We look for the biaxial strain in the (001) plane at which InBSb2 (P-4m2) has a strain normal to the plane of -0.71 %. A deviation of up to 0.20 % is accepted. Each run is a PBE calculation with CP2K. The list of possible settings is fixed: -2, -1, +1 and +2 %. Runs at other settings are not possible.

We start at -2 %. The result is 1.58 %. The last result is too high. The relevant physics is that a crystal that is stretched in a plane usually gets thinner across it. -1 % lies on the side this suggests. Its result is 0.79 %. A linear estimate from the last two points puts the target near +0.9 %. We run +1 %, the closest setting. It gives -0.80 %. This value is close enough to the target of -0.71 %. The search took three runs.